Which of 15 crystals that contain oxygen has a mean nearest-neighbour distance of 1.39 Å, within 0.04 Å? The mean nearest-neighbour distance is calculated with r2SCAN+rVV10 in VASP, one candidate at a time. Known mean atomic mass of the candidates:

| candidate | structure | mean atomic mass (u) |
|---|---|---|
| LaAlO3 | R-3c | 43 |
| LiHf2BiO6 | Fm-3m | 67 |
| GeSnO4 | Cmmm | 43 |
| ZnCdO2 | P4/mmm | 52 |
| SrPbO2 | P4mm | 82 |
| Ga2Ge2O5 | P-3m1 | 41 |
| Hf2Ti3O10 | R-3m | 44 |
| Sc2SeO2 | I4/mmm | 40 |
| TlMo2BiO6 | Pmm2 | 70 |
| CdPbO2 | P4mm | 88 |
| LaTiNO2 | I2_12_12_1 | 47 |
| SrCaZr2O6 | P4/mmm | 41 |
| BaZrO3 | I4/mcm | 55 |
| B2O3 | P3_121 | 14 |
| CO | P2_13 | 14 |

Among crystals that contain oxygen, a higher mean atomic mass has mostly gone with a larger mean nearest-neighbour distance in earlier results. The choice follows this trend.

The search starts with LaAlO3, which gives 2.02 Å. Above the target. B2O3 has a lower mean atomic mass, 14 u, and gives 1.37 Å. The result lies within the tolerance, so this is the crystal being sought.